The task was to set the shear strain between [001] and [110] so that Li3Sb (Fm-3m) had a band gap of 0.60 eV, within 0.01 eV. Calculations with LDA (VWN) in FLEUR answered it. The geometries came from an earlier relaxation with r2SCAN. We could run the calculations at 0, +1.8, +3.6 and +5.4 % and at no other settings.

First we tried 0 %. That gave 0.73 eV. The first run had used the setting at one end of the range. Its result was too high. Only settings on one side were left. The next was +1.8 %. It gave 0.69 eV.

From the last two runs, a straight line gave about +5.8 %. We took +5.4 %, the closest available. It gave 0.58 eV. One result at +1.8 % was on one side and one at +5.4 % on the other. We ran at +3.6 %, between them, and got 0.64 eV. Results for the neighbouring settings +3.6 % and +5.4 % bracketed the target of 0.60 eV. Neither was close enough. The best was +5.4 %, with 0.58 eV. A straight line between the two results hit the target at about +4.8 %. No setting was found.